**Ti2Mo5 (Fmmm): locating the share of Mo replaced by Ta that yields a chosen distance to the site's neighbours**

This entry records a search for the share of Mo replaced by Ta at which Ti2Mo5 (Fmmm) has a distance to the site's neighbours of 2.7515 Å, to within 0.0030 Å. All runs use PBEsol in VASP 6.6.1. The accessible settings are limited to 0, 5, 10 and 20 %, and the answer is therefore confined to these values.

The initial run at 0 % returned 2.7160 Å.

Because the first run was made at the extreme setting and its result was too low, the search can proceed in one direction only. The run at 5 % followed and gave 2.7535 Å. This result falls within the accepted tolerance around the target of 2.7515 Å. No further setting was tested.